For CsSnI3 (cubic perovskite), the share of Sn replaced by Pb is sought at which the density equals 4.60 g/cm³, within 0.02 g/cm³. Calculations with r2SCAN, carried out in VASP, provide the answer. Calculations can be performed only at the following settings: 0, 33.3, 66.7 and 100 %.

A first calculation at 0 % yields 4.36 g/cm³.

A value that is too low at the extreme setting used first confines the search to one side. Accordingly, the next run is made at 33.3 % and gives 4.48 g/cm³.

Drawing a straight line through the two most recent results, one expects the target at roughly 67 %. At 66.7 %, the nearest setting to this, the value is 4.59 g/cm³.

It agrees with the target of 4.60 g/cm³ within the tolerance, which concludes the search.